We used VASP with r2SCAN to work out which pressure gave BaSnO3 (R-3) a minimum direct gap of 4.122 eV, allowing 0.020 eV either way. Only the settings 0, 5, 10, 15 and 20 GPa are admissible for the calculations.

We started at 0 GPa and got 3.812 eV. That first run, at the outermost setting, gave a value that was too low. Nothing lay past it, so we went the other way to 5 GPa, and the result was 3.961 eV. Joining the last two results with a straight line pointed to about 10.4 GPa for the target. The run at 10 GPa, the nearest available setting, gave 4.054 eV. Going by a straight line through the two latest results, the target sat at roughly 13.7 GPa. The closest setting on offer was 15 GPa, which came out at 4.119 eV. That was within the tolerance, so we stopped there.